Aim: find the share of Zr replaced by Sn at which Zr3HfO8 (C2/m) has a volume per atom of 12.600 Å³ (tolerance 0.020 Å³). Method: PBEsol, run in GPAW. Only 0, 33.3, 66.7 and 100 % can be run, and nothing else is available.

Began at 33.3 % and got 12.509 Å³. Since the value is too low and one run cannot show the trend, a run at 100 % follows. It gives 12.248 Å³.

Drawing a straight line through the last two points puts the target near 10 %. The closest setting on offer is 0 %. Result: 12.612 Å³. Inside the tolerance, so search finished. Total: three runs.